## Setting pressure so that PbAs2O6 (P-31m) has the wanted density

This search concerns PbAs2O6 (P-31m): which pressure gives a density of 6.824 g/cm³, within 0.020 g/cm³? Each run is a PBEsol calculation in Quantum ESPRESSO. The settings available for the runs are 0, 2.5, 5, 7.5 and 10 GPa, and no others.

Run one is at 2.5 GPa. It gives 6.708 g/cm³. The current value is too low. From physics, pressure raises the density. That points us to 7.5 GPa, and the run gives 6.955 g/cm³.

A linear estimate based on the last two runs gives 4.8 GPa. Next is 5 GPa, the closest available setting, with a result of 6.835 g/cm³. The result matches the target within the tolerance, so we stop here.